I wanted to find the biaxial strain in the (110) plane at which TaNb2AlW4 (P4/mmm) has a mean nearest-neighbour distance of 2.7965 Å, give or take 0.0020 Å, and used r2SCAN in VASP 6.6.1 to get there. The only settings I can do runs at are 0, +1.2, +2.4 and +3.6 %.

I started at +1.2 % and got 2.7835 Å. The result so far is too low, and stretching a crystal usually moves its atoms apart. That points to +3.6 %, and the run there gave 2.8023 Å. Fitting a straight line to the last two points puts the target near +2.9 %, so I ran the closest available setting, +2.4 %, and got 2.7923 Å. So the search ends without a match. The neighbours +2.4 % and +3.6 % straddle 2.7965 Å, and neither is close enough. I would report +2.4 %, which gave 2.7923 Å, and note that a linear estimate places the target near +2.9 %.